# CaS (rock salt): share of S replaced by Te required for a target Young's modulus

Aim: find the share of S replaced by Te at which CaS (rock salt) has a Young's modulus of 85.74 GPa, within 2.00 GPa. Calculations with PET-OMAD-S in UPET. Settings that can be run are limited to 0, 25, 50 and 100 %.

The first calculation, at 100 %, yields 63.93 GPa.
The starting setting was the end of the available range, and its value was too low. The search can move in one direction only. Next: 25 %, giving 85.41 GPa.
The target was 85.74 GPa, and this result is within tolerance. Done.